This search asks which pressure gives MoS2 (P6_3/mmc) a volume per atom of 17.237 Å³, with a tolerance of 0.080 Å³. The answer comes from a series of calculations with rev-vdW-DF2 in Quantum ESPRESSO 7.5. Only 0, 1.5, 3 and 4.5 GPa are available as settings for the runs, and any answer must be chosen from among them.

Our first calculation, at 0 GPa, yields 17.926 Å³. With a value that is too high, we can use what physics tells us to pick the next setting. In this case pressure lowers the volume per atom, which points toward 3 GPa, and that setting gives 16.991 Å³. The target now lies between the results at 0 GPa and 3 GPa, so the next run is at 1.5 GPa, which lies between them. It gives 17.384 Å³. Since 1.5 GPa and 3 GPa are neighbours and the target 17.237 Å³ lies between their results, there is nothing left to try, and neither result is close enough. The best we can offer is 1.5 GPa, with 17.384 Å³. A straight line through the two results reaches the target at roughly 2.1 GPa.

It helps to see the runs side by side, so the table that follows collects them in the order we ran them.

| pressure (GPa) | volume per atom (Å³) |
|---|---|
| 0 | 17.926 |
| 3 | 16.991 |
| 1.5 | 17.384 |